Target volume per atom of ZrS2 (CdI2 type): scan over biaxial strain in the plane normal to [001]

This search looked for the biaxial strain in the plane normal to [001] at which ZrS2 (CdI2 type) had a volume per atom of 21.00 Å³, within 0.03 Å³. All runs used PBEsol in the unnamed code. The available settings were 0, +1, +1.5 and +2 %, and no runs were made at other values.

The search began with a run at +2 % and a result of 21.14 Å³. So far the value had been too high. It is established that stretching a crystal usually gives it more volume, so +1 % was chosen for the next run, and it gave 20.81 Å³. The last two runs, joined by a straight line, pointed to about +1.58 %. The next run was therefore made at +1.5 %, the nearest available setting, and gave 20.98 Å³. This was within the tolerance, and the search ended there.